This search looks for the biaxial strain in the (11-20) plane that gives Ti8C5 (R-3m) a density of 4.583 g/cm³ ± 0.007 g/cm³. The runs are made with PET-OMat-S in UPET. Results can be obtained at -1, -0.5, 0, +0.5 and +1 % only.

The search starts at 0 %. The result is 4.549 g/cm³.

So far the value is too low. It is known that stretching a crystal usually lowers its density. This points to -0.5 % as the next setting. The result is 4.582 g/cm³.

This meets the target of 4.583 g/cm³. The search took two runs.